This search looks for the pressure that gives Li2Te (antifluorite) a density of 3.42 g/cm³. The tolerance is 0.01 g/cm³. Each run uses r2SCAN in VASP. Settings are fixed in advance. They are 0, 0.5, 1 and 1.5 GPa, and runs are possible at these only.

The search starts at 1.5 GPa. The result is 3.60 g/cm³. So far the result is too high. Since pressure raises the density, the search moves to 0.5 GPa. That run gives 3.48 g/cm³.

A straight line through the last two runs reaches the target at about 0.00 GPa. The nearest available setting is 0 GPa. It gives 3.42 g/cm³. The result meets the target of 3.42 g/cm³ within the tolerance. The search stops after three runs.